**Reaching a target Fermi velocity in MnCd2Rh (Heusler) by adjusting the pressure**

Which pressure gives MnCd2Rh (Heusler) a Fermi velocity of 4.546 ×10⁵ m/s, within 0.006 ×10⁵ m/s? Calculations with PBE, carried out in VASP, settle this. Runs can be carried out at 0, 1.5, 3, 4.5 and 6 GPa, and at no other setting.

The search begins at 0 GPa, which yields 4.524 ×10⁵ m/s.

The first run used an extreme setting, and its value was too low. Only settings on one side therefore remain. The next run uses 1.5 GPa. It gives 4.547 ×10⁵ m/s. This result is within the tolerance. No further run is needed.